Search over biaxial strain in its plane for a chosen work function of ZrSnTe4 (single layer)

Which biaxial strain in its plane gives ZrSnTe4 (single layer) a work function of 5.334 eV, within 0.010 eV? Each run is a PBE calculation in GPAW 26.7.0. Runs are limited to -2, -1, 0, +1 and +2 %.

Run 1 at 0 % yields 5.278 eV. This is too low, but one point gives no direction. Trying -1 %, which gives 5.207 eV. From a linear estimate, the target lies at about +0.8 %. Running the nearest setting, +1 %: 5.341 eV. This meets the target within the tolerance, and no further runs are needed.